Which of 11 crystals of space group Immm had a band gap of 3.30 eV, within 0.20 eV? We calculated one candidate after another with HSE06 in VASP. Before these calculations, the crystal structures were relaxed with r2SCAN. For guidance, the mean atomic mass was already available for every candidate, as listed.

| candidate | mean atomic mass (u) |
|---|---|
| Hf3SnO8 | 65.18 |
| ScIn2N3 | 52.77 |
| ZrTi3O8 | 30.23 |
| SnPb2Se3 | 128.34 |
| Sr3Cd2O5 | 56.77 |
| Mg5Zn2O7 | 26.02 |
| ScAl2N3 | 23.49 |
| ZrGe2O6 | 36.94 |
| HgPb2Te3 | 166.30 |
| Ba3SrO8 | 52.30 |
| ScGa2N3 | 37.74 |

The choice was guided by earlier results for crystals of space group Immm: a higher mean atomic mass mostly went with a smaller band gap.

For the first candidate, SnPb2Se3, the band gap came out as 0.32 eV.

This was too low, so the next candidate had a lower mean atomic mass: ScGa2N3, at 37.74 u. It gave 2.88 eV.

Since the result was too low, we chose Mg5Zn2O7, with a lower mean atomic mass of 26.02 u. It gave 4.43 eV.

A linear estimate from the last two results gave a mean atomic mass of about 34.56 u. The closest remaining candidate was ZrGe2O6 (36.94 u), which gave 2.23 eV.

A straight line through the last two results put the target at a mean atomic mass of about 31.63 u. Of those left, ZrTi3O8 came nearest, at 30.23 u, and gave 3.44 eV.

That matched the target of 3.30 eV, so the search stopped after five runs.